Using PBEsol in VASP, I search for the share of Ga replaced by Al at which the mean nearest-neighbour distance of LiGaO2 (R-3m) equals 2.037 Å, within 0.004 Å. I can only run the calculation at the following settings: 0, 33.3, 66.7 and 100 %.

At 33.3 % the calculation gives 1.985 Å. The value so far is too low, but I do not yet know which way to go. A second run at 66.7 % gives 1.966 Å.

The value moved away from the target. Going the other way, to 0 %, I get 2.038 Å. That meets the tolerance, and the search is complete. An interpolation between the runs suggests that exactly 2.037 Å corresponds to about 0.6 %.